## Going through crystals that contain silver to match a formation energy

Here we have 13 crystals that contain silver, and we want the one whose formation energy is -2.42 eV/atom, give or take 0.07 eV/atom. The formation energy of each candidate gets calculated with PBEsol in VASP 6.6.1, one after the other.

What we have to start with is the mean atomic mass of each one:

```
candidate      structure  mean atomic mass (u)
NaIn2AgSe4           I-4                    85
Li2Ag2TeSe          P4mm                    73
K2GaAgF6           Fm-3m                    37
Ba2Ag2O3            C2/m                    77
Li2VAgO4           P-6m2                    30
TaAg              P4/nmm                   144
In3AgSb2Te2        P-4m2                   119
AgRu           CsCl type                   104
AgSn2As2            R-3m                    99
ZnAg3           P6_3/mmc                    97
Na2LuAgI6          Fm-3m                   109
Ga4Ag2As2SeS3         C2                    68
AgSbO3             Fd-3m                    56
```

So for crystals that contain silver, earlier results say the mean atomic mass and the formation energy mostly rise together. A higher mean atomic mass tends to mean a higher formation energy, and we pick on that basis. Our first calculation is for Ba2Ag2O3, which comes to -1.57 eV/atom. That is too high, so a crystal with a lower mean atomic mass comes next: K2GaAgF6, with a mean atomic mass of 37 u. It gives -2.42 eV/atom. So the search ends at K2GaAgF6, with -2.42 eV/atom, after two runs.